The question addressed here is at which pressure the product of resistivity and mean free path of Lu (hcp) reaches 9.70 ×10⁻¹⁶ Ω m², within 0.06 ×10⁻¹⁶ Ω m². It is answered by r2SCAN calculations in the unnamed code. Runs can be performed at 0, 2, 4 and 8 GPa and at no other settings.

A first calculation at 0 GPa gives 10.18 ×10⁻¹⁶ Ω m².

The search began at an extreme of the available settings. The value obtained there was too high, which leaves only settings on one side. Of these, 2 GPa is taken next and gives 9.73 ×10⁻¹⁶ Ω m².

This run satisfies the target of 9.70 ×10⁻¹⁶ Ω m²: 2 GPa gives 9.73 ×10⁻¹⁶ Ω m². The search required two runs.